I searched 10 crystals of three elements for a volume per atom of 24.4 Å³, allowing 1.0 Å³. The calculations were made with PET-OMat-S in UPET 0.3.1, one candidate after another.

The known values of mean atomic mass for the candidates are these:

```
candidate,structure,mean atomic mass (u)
K2InTl,F-43m,99.35
Al2CuB6,C2/m,20.26
Ti2CN,R3m,30.44
HfMo2N3,P6_3/mmc,68.74
Sn3Te2Se,P-3m1,115.05
Li2VTe2,P-4m2,64.00
CsAuI3,I4/mmm,142.12
Nb5VN3,Cm,61.94
Si4Ge9Sn3,P3m1,70.13
Ta3WMo2,Amm2,153.10
```

In earlier results for crystals of three elements, the mean atomic masses and volumes per atom mostly rise together, a higher mean atomic mass going with a larger volume per atom. I used this when choosing among the candidates. For HfMo2N3, the first candidate, the result was 10.7 Å³. The result being too low, the next candidate was Sn3Te2Se, which has a higher mean atomic mass (115.05 u). It gave 31.1 Å³. On a straight line through the two latest results, the target corresponds to a mean atomic mass of about 99.84 u. Among the remaining crystals, K2InTl is closest at 99.35 u. It gave 34.9 Å³. Against the rule of thumb, K2InTl took the value away from the target, which shows that the mean atomic mass is not all that counts. The search continued from there. To bring the value down, the next crystal needed a lower mean atomic mass. I took Si4Ge9Sn3, with 70.13 u, and the result was 25.1 Å³. This is the crystal sought. The search took four runs in total.